The change in volume per atom we want: a search through point defects in crystals that contain nitrogen

You want to know which of 12 point defects in crystals that contain nitrogen comes to a change in volume per atom of 6.15 %, give or take 0.20 %. I work through them one at a time with PBEsol in Quantum ESPRESSO.

From earlier calculations, the candidates have the following values of distance to the site's neighbours.

| candidate | crystal structure | defect | mean distance to neighbours (Å) |
|---|---|---|---|
| NbN | WC type | O-doped, cell of 36 atoms | 2.236 |
| RuMo7N8 | P-3m1 | 14.3% Nb | 2.237 |
| AlGaAsN | P3m1 | C-doped, cell of 36 atoms | 2.032 |
| Al7InN8 | P3m1 | 14.3% Cd | 2.182 |
| Nb2CN | Amm2 | B-doped, cell of 24 atoms | 2.232 |
| CdGeN2 | P3m1 | 25% C | 1.877 |
| TaWN2 | Pmm2 | 25% F | 2.362 |
| TiTa3W2N6 | P3m1 | 16.7% P | 2.431 |
| Si3Ge3N8 | R-3m | 3.12% C | 1.932 |
| Hf2Ti3N5 | R-3m | 16.7% Zr | 2.275 |
| Sc4AlN5 | R-3m | C-doped, cell of 40 atoms | 2.240 |
| Ta2Nb2P3N | C2 | 16.7% Si | 2.465 |

The choice follows a trend from earlier results for point defects in crystals that contain nitrogen: a larger distance to the site's neighbours mostly comes with a larger change in volume per atom. I start with Al7InN8 with 14.3% Cd, which gives 4.96 %. The value is too low. Next is Hf2Ti3N5 with 16.7% Zr, with a larger distance to the site's neighbours of 2.275 Å, and it gives 2.41 %. Against the rule of thumb, Hf2Ti3N5 with 16.7% Zr takes me further from the target. Clearly more than the distance to the site's neighbours matters. Since the result lies below the target, I pick TiTa3W2N6 with 16.7% P, whose distance to the site's neighbours is larger at 2.431 Å. It gives 6.23 %. This meets the target 6.15 % within the tolerance, and the search ends with this crystal.